The aim is to find the pressure that brings the Fermi velocity of YHF (half-Heusler) to 4.846 ×10⁵ m/s within 0.020 ×10⁵ m/s. We calculate this with r2SCAN in the unnamed code. We compute this quantity only at 0, 4, 8 and 12 GPa.

A first calculation at 0 GPa gives 4.596 ×10⁵ m/s.

The search starts at one end of the range, where the value turns out too low. The remaining settings all lie on one side, and the run with 4 GPa returns 4.730 ×10⁵ m/s.

Drawing a straight line through the two latest results places the target at about 7.5 GPa. At the nearest setting, 8 GPa, we find 4.845 ×10⁵ m/s.

The result meets the tolerance, and no further runs are needed.